The question was at which pressure the lattice parameter c of LiMoSO (R3m) would reach 18.02 Å, within 0.05 Å, and we answered it with PBEsol calculations in VASP. Only the settings 0, 5, 10 and 15 GPa are admissible for the calculations.

Our first try was at 15 GPa, which came out at 17.48 Å.

At this point the value was too low. We knew that pressure usually shortens the lattice parameters, so we moved to 5 GPa, which gave 18.02 Å. That landed within the tolerance, which ended the search.